Which of these 15 films with (111) faces has a work function of 5.001 eV, within 0.080 eV? I calculate the work function one candidate at a time, with PBE in VASP. The mean nearest-neighbour distance of every candidate is already known from earlier calculations. I list them here.

```
candidate       crystal structure                     film  mean nearest-neighbour distance (Å)
Al2Pt3(111)                     –  12 Å, Al at the surface                                 2.65
Al(111)                       fcc                    9.3 Å                                 2.85
In3Sn(111)                      –   9 Å, Sn at the surface                                 3.13
Fe3Cu3Pt2(111)                  –   9 Å, Cu at the surface                                 2.60
FeNi3(111)             Cu3Au type                   10.2 Å                                 2.47
Ni3Pd(111)             Cu3Au type                    4.2 Å                                 2.47
La3Sn(111)             Cu3Au type                    5.8 Å                                 3.32
Co3Ag(111)             Cu3Au type                    6.4 Å                                 2.47
Ti4Ta2Ni3(111)                  –  10 Å, Ta at the surface                                 2.51
AuSnBi(111)                     –   8 Å, Sn at the surface                                 3.03
AlGaAu(111)                     –   7 Å, Al at the surface                                 2.62
Sr3Ca(111)                      –  14 Å, Ca at the surface                                 4.06
Al2Pd(111)           antifluorite                   13.7 Å                                 2.54
LaSn3(111)             Cu3Au type                    5.6 Å                                 3.26
CoSi2(111)               fluorite                    9.3 Å                                 2.31
```

My choice follows earlier results for films with (111) faces, in which the work function is mostly smaller where the mean nearest-neighbour distance is larger.

1. Starting with In3Sn(111): 4.162 eV.
2. Below target. The next choice is Fe3Cu3Pt2(111), with a smaller mean nearest-neighbour distance of 2.60 Å, giving 4.686 eV.
3. That is below the target. Next is FeNi3(111), with a smaller mean nearest-neighbour distance of 2.47 Å. Result: 5.022 eV.

This is the crystal I was looking for.